The aim is to find the strain along [001] under uniaxial stress at which CaSn (Cmcm) has a mean nearest-neighbour distance of 3.117 Å, within 0.001 Å. Method: PBE in GPAW 26.7.0. Runs are possible only at the following settings: -2, -1, 0, +1 and +2 %.

The first run, at 0 %, gives 3.107 Å.
The value so far is too low. Since stretching a crystal usually moves its atoms apart, the next setting is +2 %. It gives 3.117 Å.
The result lies within the tolerance, so no further run is needed.